Ge (diamond): setting the volume per atom by biaxial strain in the (110) plane

Our goal here: a volume per atom of 24.59 Å³ for Ge (diamond), within 0.09 Å³, by choosing the right biaxial strain in the (110) plane. All runs are done with PET-OMat-S in UPET. You can pick from -1.5, 0, +1.5 and +3 %, and no other settings are possible for the runs.

The first setting is 0 %, which gives 23.99 Å³. We know that stretching a crystal usually gives it more volume. With the current value too low, that points towards +1.5 %, and the run there gives 24.58 Å³. The result lies within the tolerance, which completes the search.